Using PET-OMAD-S in UPET 0.3.1, we will calculate the density of 13 crystals that contain titanium one by one until we find one at 15.01 g/cm³, allowing a deviation of 0.40 g/cm³. As a starting point, the known mean atomic mass of every candidate is listed in the table below.

```
candidate,structure,mean atomic mass (u)
Ti2C,CdI2 type,35.91
ZrHfTiRuN4,P2/m,59.33
TiNb4AlC2,P-6m2,58.81
Ti2CdPb,P4/mmm,103.84
TiSi3C4,Amm2,22.52
Ti2W,I4/mmm,93.19
TiTaW2,Cmm2,149.12
TiAsTe,Immm,83.46
TiCuRhW,P4mm,99.54
ZrTiCu2,Amm2,66.55
Ti2NbMoSi4,Pmm2,49.62
TiW3N4,P-6m2,81.93
TiSn3Te2Se2S4,C2/m,78.78
```

Earlier results for crystals that contain titanium show that those with a higher mean atomic mass mostly have a higher density. We can use this to guide the choice. The first candidate is TiW3N4, and its density comes out as 13.76 g/cm³. Because the result is too low, we choose Ti2W, whose mean atomic mass of 93.19 u is higher. Its result is 9.64 g/cm³. The result for Ti2W moved away from the target, against the rule of thumb. So mean atomic mass is not all that counts, and the search continues. Because the result is too low, we choose TiTaW2, whose mean atomic mass of 149.12 u is higher. Its result is 15.24 g/cm³. The result for TiTaW2 is 15.24 g/cm³, close enough to 15.01 g/cm³, so the search ends after three runs.